## Identifying a crystal with the required density of states near the Fermi level among crystals that contain oxygen

The aim is to identify which of 13 crystals that contain oxygen has a density of states near the Fermi level of 0.46 states/eV per atom, within 0.03 states/eV per atom. The density of states near the Fermi level is calculated for one candidate at a time, using PBE in GPAW 26.7.0. For all candidates, the volume per atom has already been calculated. The values are collected below.

```
candidate          structure  volume per atom (Å³)
NiO              zinc blende                11.260
PdO                 wurtzite                12.766
Sr2RuSnO6              Fm-3m                13.159
Ni3O2                   R-3m                11.462
KLaNb2O6              P4/mmm                13.268
Ca2TiNbO6             P4/mmm                12.389
Sr2PdIrO6               I4/m                13.306
V6Cu2CO               P4/mmm                12.136
YFeO3       cubic perovskite                10.818
Sr2NbBiO6             P4/mmm                15.494
Sr2HfNbO6             P4/mmm                13.861
BaSrTiRuO6              P4mm                12.649
LiO                 P4_2/mmc                11.059
```

The selection of candidates is guided by earlier results for crystals that contain oxygen, in which a larger volume per atom mostly goes with a lower density of states near the Fermi level.

Starting with Sr2NbBiO6, the result obtained is 0.13 states/eV per atom.

This is too low, so a crystal with a smaller volume per atom is chosen next: Sr2HfNbO6, with a volume per atom of 13.861 Å³. It gives 0.24 states/eV per atom.

As the result is too low, a candidate with a smaller volume per atom is taken next. For PdO (12.766 Å³), the calculation gives 0.64 states/eV per atom.

On a linear estimate from the last two results, the target corresponds to a volume per atom of about 13.259 Å³. The candidate nearest to this is KLaNb2O6, at 13.268 Å³, and the calculation gives 0.29 states/eV per atom.

A linear estimate from the two most recent results puts the target near a volume per atom of 13.024 Å³. The nearest remaining candidate is Sr2RuSnO6 (13.159 Å³), which yields 0.44 states/eV per atom.

This crystal meets the criterion, and no further candidates need to be examined.